### Finding the share of Zn replaced by Cd that gives MgZn3O4 (Amm2) a target formation energy

Here we search for the share of Zn replaced by Cd that brings the formation energy of MgZn3O4 (Amm2) to -1.399 eV/atom within 0.020 eV/atom, using PBEsol in Quantum ESPRESSO 7.5. Keep in mind that runs are possible only at 0, 33.3, 66.7 and 100 %.

At 0 %, the starting point, the result is -1.766 eV/atom. With the first run at one end of the range giving too low a value, the search can only continue toward the other end. The next step is 66.7 %, which yields -1.512 eV/atom. From the last two runs, a straight line suggests 96 %. We take the nearest available setting, 100 %, and obtain -1.391 eV/atom. This is close enough to -1.399 eV/atom, so the search is complete after three runs.